Search over pressure for a target change in volume per atom of NiPtSi2 (Pmn2_1)

A search was made for the pressure that brought the change in volume per atom of NiPtSi2 (Pmn2_1) to -4.231 %, within 0.200 %, using calculations with PBEsol in VASP. The calculations were restricted to 3, 6, 9 and 12 GPa, and no other settings were available.

The first run, at 12 GPa, gave -5.459 %.

Because the opening run sat at an extreme of the range and its result fell short of the target, the search continued from the one side left open. Setting 6 GPa was tried next and yielded -2.944 %.

Drawing a straight line through the two most recent results gave an estimate of about 9.1 GPa. At 9 GPa, the nearest setting available, the value was -4.247 %.

This met the target of -4.231 % within the tolerance, and no further runs were made.